Sc4Mn7Al (P-3m1): mean nearest-neighbour distance as a function of strain along [11-20] under uniaxial stress

A search was made for the strain along [11-20] under uniaxial stress that brought the mean nearest-neighbour distance of Sc4Mn7Al (P-3m1) to 2.5314 Å, within 0.0030 Å, using calculations with r2SCAN in VASP. No settings other than -3, -2, -1 and 0 % could be used for the runs.

A first calculation was carried out at -1 % and gave 2.5389 Å. The current value was too high, and because stretching a crystal usually moves its atoms apart, the search turned to the side this implied. At -3 % the result was 2.5134 Å. A linear estimate put the target at approximately -1.6 %. The closest setting that could be used was -2 %, where the result was 2.5263 Å. The target of 2.5314 Å lay between the results for the neighbouring settings -2 % and -1 %, but neither came within the tolerance. The closer of the two was -2 %, with 2.5263 Å. A straight-line interpolation between the two results placed the target at about -1.6 %.

All runs from the preceding account are collected in the table below, in chronological order.

| strain (%) | mean nearest-neighbour distance (Å) |
|---|---|
| -1 | 2.5389 |
| -3 | 2.5134 |
| -2 | 2.5263 |